### Finding the pressure that gives In4I2BrCl (Cm) a wanted band gap

Question: what pressure gives In4I2BrCl (Cm) a band gap of 0.66 eV, within 0.01 eV? Runs at several settings with PBEsol in VASP 6.6.1 answer it. Possible runs are restricted to the settings 0, 0.5, 1 and 1.5 GPa.

We start at 0 GPa and obtain 0.90 eV. First run: extreme setting, value too high. Only the settings on one side remain, so 1 GPa comes next. Result: 0.73 eV.

A straight line through the last two runs reaches the target at about 1.41 GPa. The nearest available setting is 1.5 GPa, which gives 0.66 eV. This is within the tolerance, so the search stops here.